# Searching point defects in crystals that contain silicon for a given maximum gap near the Fermi level

Find, among 12 point defects in crystals that contain silicon, one with a maximum gap near the Fermi level of 1.757 eV within 0.200 eV. Each candidate is calculated in turn with PBEsol in Quantum ESPRESSO 7.5.

From earlier calculations, the candidates have the following values of distance to the site's neighbours.

\begin{tabular}{lrrr}
\hline
candidate & crystal structure & defect & mean distance to neighbours (Å) \\
\hline
ZnSiO3 & R32 & Al-doped, cell of 40 atoms & 1.919 \\
SiGeO4 & Pmmm & Al-doped, cell of 36 atoms & 1.864 \\
SiB3 & Imma & Ge-doped, cell of 32 atoms & 2.113 \\
TiSiO4 & F-43m & 25\% F & 1.865 \\
Si2GeSn3N8 & Pm & 6.25\% C & 2.013 \\
Li2SiO3 & Cmc2\_1 & B-doped, cell of 36 atoms & 1.481 \\
HfTiSi2C4 & P3m1 & In-doped, cell of 32 atoms & 2.205 \\
Si3N4 & P6\_3/m & C-doped, cell of 42 atoms & 1.810 \\
SiCO4 & P1 & B-doped, cell of 24 atoms & 1.459 \\
TiSiC2 & P6\_3mc & Hf-doped, cell of 32 atoms & 2.112 \\
Si3Ge3N8 & R-3m & 3.12\% C & 1.932 \\
Si2GeN4 & P2\_1/m & S-doped, cell of 28 atoms & 2.200 \\
\hline
\end{tabular}

For point defects in crystals that contain silicon, earlier results show that those with a larger distance to the site's neighbours mostly have a smaller maximum gap near the Fermi level, so the choice follows distance to the site's neighbours.

Calculating Al-doped SiGeO4 first yields a maximum gap near the Fermi level of 3.298 eV. To bring the value down, we choose a larger distance to the site's neighbours. Hf-doped TiSiC2 has 2.112 Å and gives 1.054 eV. Linear estimate from the last two results: a distance to the site's neighbours of about 2.034 Å. The closest remaining candidate is Si2GeSn3N8 with 6.25% C, at 2.013 Å. It gives 0.238 eV. The result for Si2GeSn3N8 with 6.25% C moved away from the target, against the rule of thumb, so distance to the site's neighbours is not all that counts. The search goes on. Since the value is too low, TiSiO4 with 25% F follows, its distance to the site's neighbours being smaller at 1.865 Å. It yields 3.928 eV. By a straight line through the last two points, the target needs a distance to the site's neighbours near 1.952 Å. Si3Ge3N8 with 3.12% C, with 1.932 Å, is closest among the rest and yields 1.675 eV. This is the one looked for. It agrees with 1.757 eV within the tolerance.